Calculations with PET-OMat-S in UPET are carried out at several values of the biaxial strain in the (001) plane until the density of Fe6CoPt (P4/mmm) lies within 0.01 g/cm³ of 9.94 g/cm³. Runs can be performed only at -0.5, 0, +0.5 and +1 %.

At 0 %, the starting point, the result is 9.91 g/cm³.
The value so far is too low. Since stretching a crystal usually lowers its density, the next setting is -0.5 %, which gives 9.94 g/cm³.
That result lies within the tolerance, and the search is complete.